PtGe (Pnma): finding the biaxial strain in the (001) plane that gives a chosen mean nearest-neighbour distance

The question is which biaxial strain in the (001) plane gives PtGe (Pnma) a mean nearest-neighbour distance of 2.4839 Å, to within 0.0004 Å. I answered it with PBEsol calculations in VASP. Runs are only available at -0.5, 0, +0.5 and +1 %.

Starting at +1 %: 2.4920 Å.

The value is too high, and since stretching a crystal usually moves its atoms apart, the next run uses +0.5 %. It gives 2.4894 Å.

A linear estimate from the last two runs points to about -0.56 %, so I ran the nearest setting, -0.5 %: 2.4838 Å.

That is within the tolerance, so the search stops here.